The task is to find a minimum optical phonon frequency of 22 cm⁻¹, within 5 cm⁻¹, among 11 crystals of space group R3m. Candidates are calculated one at a time using PBEsol in VASP. The following table gives the known mean atomic mass for all candidates.

```
candidate    mean atomic mass (u)
VInC2                       47.45
Si6SnC                      37.40
Cd5TeSeS3                   86.48
ZnPb3Te2Se2                137.52
VGa3O7                      33.83
Sc2AlInN4                   35.97
ZnCdTe2                    108.25
CuCSN                       30.41
Mg4CdSe2S3                  46.38
LiNbO3                      29.57
B2AsN                       27.64
```

Candidates are chosen using a trend seen in earlier results for crystals of space group R3m. Those with a higher mean atomic mass mostly show a lower minimum optical phonon frequency.

Starting with VGa3O7, we obtain 40 cm⁻¹. Since the value is above the target, we turn to VInC2, with a higher mean atomic mass of 47.45 u. It returns 131 cm⁻¹. The result for VInC2 moved away from the target, against the rule of thumb, so the mean atomic mass is not all that counts. The search continues. To bring the value down, the next candidate has a higher mean atomic mass. This is ZnCdTe2 at 108.25 u, giving 34 cm⁻¹. The result exceeds the target. We move to a higher mean atomic mass and take ZnPb3Te2Se2 (137.52 u), which yields 21 cm⁻¹. With this, the crystal that was looked for is found.